Using MACE-MPA-0 in MACE 0.3.16, we search for the pressure at which the volume per atom of SiO2 (Cc) equals 13.0 Å³ to within 0.1 Å³. Here the choice is limited: a run can be performed at 0, 2, 4 and 6 GPa, and at no other setting.

We begin at 0 GPa, where the calculation yields 15.8 Å³. To correct a value that is too high, we use the fact that pressure lowers the volume per atom. It points to 2 GPa as the next setting, for which we find 14.6 Å³. Fitting a straight line to the last two points, we expect the target at about 4.7 GPa, so the next run is at 4 GPa, the nearest available setting. It yields 13.7 Å³. By a linear estimate from the last two runs, the target should lie at about 5.6 GPa. The run at 6 GPa, the nearest setting available, gives 13.0 Å³. The result therefore lies close enough to the target of 13.0 Å³, and we stop after four runs.

The table below collects all of the runs just described, listed in the order in which they were carried out.

| pressure (GPa) | volume per atom (Å³) |
|---|---|
| 0 | 15.8 |
| 2 | 14.6 |
| 4 | 13.7 |
| 6 | 13.0 |